### Mean nearest-neighbour distance of WO3 (P6/mmm) as a function of strain along [0001] under uniaxial stress: locating a target value

For WO3 (P6/mmm), the strain along [0001] under uniaxial stress is sought at which the mean nearest-neighbour distance equals 1.897 Å within 0.001 Å. The search uses PET-OMAD-S as implemented in UPET. Calculations can be run only at the following settings: -1.6, -0.8, 0, +0.8 and +1.6 %.

Run one is made at 0 % and gives 1.904 Å.
It is known that stretching a crystal usually moves its atoms apart. With the present value too high, the search therefore moves to -0.8 %, which returns 1.897 Å.
The target is reached to within tolerance, and the search ends.